The task is to find a minimum direct gap of 3.82 eV, within 0.06 eV, among 9 crystals of space group F-43m. Candidates are calculated one at a time using LDA in the unnamed code. Earlier calculations already provide the mean nearest-neighbour distance for every candidate, listed here.

| candidate | mean nearest-neighbour distance (Å) |
|---|---|
| HfTiO4 | 1.814 |
| LaZrAlPbO6 | 2.068 |
| BaNaTiBiO6 | 2.126 |
| HfSnO4 | 1.913 |
| BaSrTiSnO6 | 2.122 |
| LaHfAlPbO6 | 2.066 |
| HfGeO4 | 1.756 |
| LaAlSnPbO6 | 2.062 |
| LaTiAlPbO6 | 2.049 |

Earlier results for crystals of space group F-43m show that those with a larger mean nearest-neighbour distance mostly have a smaller minimum direct gap. This guides the choice of candidates. Starting with BaNaTiBiO6, we obtain 1.02 eV. To raise the value, the next candidate has a smaller mean nearest-neighbour distance. This is HfGeO4 at 1.756 Å, giving 4.54 eV. A straight line through the last two results puts the target at a mean nearest-neighbour distance of about 1.832 Å. Of the remaining candidates, HfTiO4 comes nearest (1.814 Å), and it gives 4.12 eV. The result exceeds the target. We move to a larger mean nearest-neighbour distance and take HfSnO4 (1.913 Å), which yields 3.81 eV. The result is close enough to 3.82 eV, and this crystal completes the search.